The aim is to find which of 11 crystals of space group Im-3 has a lattice parameter a of 9.82 Å, within 0.02 Å. The lattice parameter a is calculated for one candidate at a time with PBE+U in VASP 6.6.1. The candidates and their known mean atomic mass are listed below.

```
candidate    mean atomic mass (u)
SrMn3Sn4O12                  46.0
Mn4Fe3AgO12                  34.4
BaMn4Zn3O12                  37.3
V4Mn3TlO12                   38.2
LuMn3Ni4O12                  38.3
KMn7O12                      30.8
YMn3Cr4O12                   32.7
CaMn3Sn4O12                  43.6
Gd12Co6Sn                   124.2
BaMn3Sn4O12                  48.4
YMn4Cu3O12                   34.6
```

Earlier results for crystals of space group Im-3 show that a higher mean atomic mass mostly goes with a larger lattice parameter a. This tendency guided the choice of candidates.

The first candidate is V4Mn3TlO12, with a calculated lattice parameter a of 7.56 Å.

The result lies below the target, so Gd12Co6Sn, whose mean atomic mass is higher at 124.2 u, is calculated next. It yields 9.83 Å.

This crystal is therefore the one sought.